We searched 11 crystals with the rock-salt structure for one with a minimum direct gap of 3.2 eV, within 0.2 eV. Each candidate was calculated in turn with AM05 in Quantum ESPRESSO. We list below the volume per atom of each candidate. The values come from earlier calculations.

| candidate | volume per atom (Å³) |
|---|---|
| PbSe | 28.672 |
| MgO | 9.429 |
| PbTe | 33.724 |
| CsF | 27.648 |
| GaN | 9.397 |
| BaTe | 42.831 |
| MgS | 17.537 |
| MgTe | 25.910 |
| BaO | 21.174 |
| BaS | 32.495 |
| PbS | 26.001 |

For crystals with the rock-salt structure, earlier results show that the minimum direct gap is mostly smaller where the volume per atom is larger. The search made use of this.

The first calculation, for PbTe, gives 0.7 eV. The result falls short of the target. MgS, with its smaller volume per atom of 17.537 Å³, gives 3.6 eV. A linear estimate places the target near a volume per atom of 19.770 Å³. The closest remaining candidate is BaO, with 21.174 Å³, which gives 1.9 eV. The search ends here with no result. The volume per atom sought lies between 17.537 Å³ and 21.174 Å³, as follows from the computed values and the search rule. None of the uncomputed candidates falls in this window. The closest result remains that of MgS, at 3.6 eV, against a target of 3.2 eV.